This search finds the share of Ge replaced by C that gives Ge (diamond) a shear modulus of 313.33 GPa, within 20.00 GPa. Each run is a PBEsol calculation in VASP. The accessible settings are limited to 0, 37.5, 50, 87.5 and 100 %.

The first run, at 0 %, gives 47.94 GPa.

An extreme setting was tried first and returned a value below the target. The search continues on the one side left, with 37.5 %, which gives 98.65 GPa.

The direction was right, the step too small. At 87.5 %, further along, the value is 320.98 GPa.

This matches the target within the tolerance. The search ends here, after three runs.

The complete list of runs, in the sequence they were carried out, is given here.

| share replaced (%) | shear modulus (GPa) |
|---|---|
| 0 | 47.94 |
| 37.5 | 98.65 |
| 87.5 | 320.98 |